### Picking a crystal from crystals that contain tin by its band gap

The task is to find, among 15 crystals that contain tin, one whose band gap is 2.09 eV, within 0.10 eV. Candidates are calculated one after another with PBE in VASP 6.6.1.

Earlier calculations give the following values of formation energy for the candidates:

```json
[
  {"candidate": "GaAgSn2O6", "structure": "R3", "formation energy (eV/atom)": -1.3262},
  {"candidate": "NaLaSn2O6", "structure": "P4/mmm", "formation energy (eV/atom)": -2.0738},
  {"candidate": "La3Sn2N3O4", "structure": "Immm", "formation energy (eV/atom)": -1.6615},
  {"candidate": "GeSnPb14", "structure": "P-42m", "formation energy (eV/atom)": 0.2443},
  {"candidate": "Si3SnO8", "structure": "R3m", "formation energy (eV/atom)": -2.3425},
  {"candidate": "KLaZrSnO6", "structure": "I4/mmm", "formation energy (eV/atom)": -2.6797},
  {"candidate": "SiSnSe4", "structure": "F-43m", "formation energy (eV/atom)": 0.2285},
  {"candidate": "SnSiO4", "structure": "I4_1md", "formation energy (eV/atom)": -2.0229},
  {"candidate": "HfSi2SnO8", "structure": "P1", "formation energy (eV/atom)": -2.5437},
  {"candidate": "TiRuSn", "structure": "P6_3/mmc", "formation energy (eV/atom)": -0.3360},
  {"candidate": "Hf2Ni2Sn", "structure": "P4/mbm", "formation energy (eV/atom)": -0.5674},
  {"candidate": "SrAl2SnO6", "structure": "P4/mmm", "formation energy (eV/atom)": -2.2634},
  {"candidate": "Mg4Si3SnN8", "structure": "R3m", "formation energy (eV/atom)": -0.6626},
  {"candidate": "LaGeSn", "structure": "I-4m2", "formation energy (eV/atom)": -0.6008},
  {"candidate": "SrSnSe2", "structure": "Fd-3m", "formation energy (eV/atom)": -1.2081}
]
```

Earlier results for crystals that contain tin point to a trend. A higher formation energy mostly comes with a smaller band gap, so we pick candidates accordingly. For HfSi2SnO8, the first crystal calculated, the band gap is 3.34 eV. That result is too high, so a crystal with a higher formation energy comes next: La3Sn2N3O4, whose formation energy is −1.6615 eV/atom. It gives 1.13 eV. Following a straight line through the last two points, we look for a formation energy near −2.0447 eV/atom. That leads to SnSiO4 (−2.0229 eV/atom), with a result of 2.11 eV. This is the crystal we were looking for, so the search ends here.